Calculations with PBE in VASP 6.6.1 are made, candidate by candidate, to find which of 10 crystals that contain sodium reaches an elastic constant C44 of 14 GPa within 1 GPa. Listed below is the volume per atom of every candidate, as known from earlier calculations.

| candidate | volume per atom (Å³) |
|---|---|
| Na3ICl2 (P-3m1) | 26.685 |
| NaLi6BiO6 (R-3m) | 10.807 |
| NaLiSc2Se4 (P4/mmm) | 21.245 |
| NaAuHg (P-6m2) | 23.111 |
| NaLiS (P6_3/mmc) | 18.046 |
| K2NaYF6 (Fm-3m) | 17.535 |
| NaNbO3 (R3c) | 12.335 |
| NaLaZr2O6 (P4/mmm) | 14.153 |
| NaInF4 (R-3m) | 13.398 |
| CsNaAu2 (P4/mmm) | 30.870 |

The choice is guided by earlier results for crystals that contain sodium, in which a larger volume per atom mostly came with a lower elastic constant C44.

A value of 8 GPa is calculated for the first candidate, CsNaAu2. A smaller volume per atom is sought because the last value is too low. The candidate Na3ICl2 (26.685 Å³) is taken and gives 13 GPa. This result is close enough to 14 GPa, and the crystal is taken as the one sought. In total, two runs were made.